Using PBEsol in VASP, candidates among 10 crystals of space group C2/m that contain palladium are calculated one by one until one has a net spin moment per atom within 0.04 μB of 1.34 μB.

From earlier calculations, the candidates have the densities of states near the Fermi level shown in the table.

| candidate | DOS within 0.2 eV of the Fermi level (states/eV per atom) |
|---|---|
| MnCoPd2 | 0.95 |
| Ni5Pd | 1.65 |
| FeCo2Pd2 | 0.97 |
| NiPd | 1.54 |
| Co5Pd3 | 1.02 |
| CoPd5 | 1.29 |
| Fe2PdPt | 0.81 |
| FeNi4Pd2 | 1.23 |
| Co3Pd | 1.01 |
| Co4Pd3 | 0.94 |

Guide for the choice: in earlier results for crystals of space group C2/m that contain palladium, the net spin moment per atom is mostly smaller where the density of states near the Fermi level is higher.

The first candidate is FeCo2Pd2, with a net spin moment per atom of 1.39 μB. Too high. Next is Co3Pd, chosen for its higher density of states near the Fermi level of 1.01 states/eV per atom, and it gives 1.36 μB. Since this result meets the target within the tolerance, this crystal is the answer.